# Setting biaxial strain in the (001) plane for a target volume per atom in AgAu3 (Cu3Au type)

Which biaxial strain in the (001) plane gives AgAu3 (Cu3Au type) a volume per atom of 16.871 Å³? The tolerance is 0.005 Å³. Runs with EAM in LAMMPS settle this. The permitted settings are 0, +0.5, +1 and +1.5 %. Runs at other settings are not possible.

Run one is at 0 %. It gives 16.802 Å³. The value so far is too low. It is known that stretching a crystal usually gives it more volume. The next setting is chosen on the side this points to. That setting is +1 %. It gives 16.869 Å³. The result matches the target of 16.871 Å³ within the tolerance. The search stops after two runs.